This search covers 10 point defects in crystals that contain silicon and targets a maximum gap near the Fermi level of 1.80 eV within 0.10 eV. The maximum gap near the Fermi level is calculated for each candidate in turn, with r2SCAN in the unnamed code.

Earlier calculations provide the following distances to the site's neighbours for the candidates.

```
candidate  crystal structure                      defect  mean distance to neighbours (Å)
SiC                     P3m1  Li-doped, cell of 70 atoms                            2.089
Si9Ge                     Cm                     5.56% B                            2.065
ZnSiN2                Pna2_1  Sn-doped, cell of 32 atoms                            2.014
Sr3SiO                  Pnma   S-doped, cell of 40 atoms                            2.808
TiSiN2O                   Cc  Ge-doped, cell of 30 atoms                            1.808
Mg2SiO4                P-3m1   B-doped, cell of 42 atoms                            1.495
Si4GeC5                  R3m  Bi-doped, cell of 40 atoms                            2.162
Si6GeSn                P-42m   B-doped, cell of 32 atoms                            2.086
Si4SnC5                I-4m2  Sb-doped, cell of 50 atoms                            2.093
MgSiN2                Pna2_1   F-doped, cell of 32 atoms                            1.874
```

Earlier results for point defects in crystals that contain silicon show that those with a larger distance to the site's neighbours mostly have a smaller maximum gap near the Fermi level, which guides our choice among them.

1. We start with F-doped MgSiN2, which gives 3.26 eV.
2. The value is above the target. The next candidate should have a larger distance to the site's neighbours. Bi-doped Si4GeC5 has 2.162 Å, and it gives 1.77 eV.

This crystal is the one we were looking for, and the search ends here after two runs.